Our question is which of 11 crystals of space group P2_1 has a minimum direct gap equal to 5.01 eV, within a tolerance of 0.10 eV. We answer it by calculating one candidate at a time, with HSE06@PBE in GPAW. These calculations start from crystal structures that had been relaxed with PBEsol.

We already know the mean atomic mass of all candidates. It is listed below.

```
candidate,mean atomic mass (u)
SnO2,50
HfSiO4,45
TaAlO4,45
Cd3Te3O10,55
Mg2SiGeN4,26
Na5AlSe2S2,36
GeCN2O,26
ZnH4SN2,16
SiO2,20
MgZnSi2N4,25
Cs2HgCl4,87
```

For crystals of space group P2_1, earlier results suggest a simple rule: where the mean atomic mass is higher, the minimum direct gap is mostly smaller. We let this rule guide the search.

To begin with, we calculate SnO2 and find a minimum direct gap of 3.73 eV. The result falls short of the target. Following the rule of thumb, we move to a lower mean atomic mass and calculate Mg2SiGeN4, whose mean atomic mass is 26 u. The result is 4.97 eV. This crystal meets the target within the tolerance, which concludes the search.